Using PBE in GPAW 26.7.0, we search for the share of Ta replaced by V at which the mean nearest-neighbour distance of Ta3NbO10 (Amm2) comes to 1.719 Å, allowing a deviation of 0.008 Å. The calculations cover only the settings 0, 33.3, 66.7 and 100 %.

We begin at 0 % and obtain 1.876 Å. With the first run at the outermost setting and its value too high, all remaining settings lie on a single side. The calculation therefore continues with 66.7 %, which yields 1.775 Å. The last change points the right way without reaching the target, so we push on to 100 %. There we find 1.722 Å. This meets the target 1.719 Å within the tolerance and ends the search after three runs.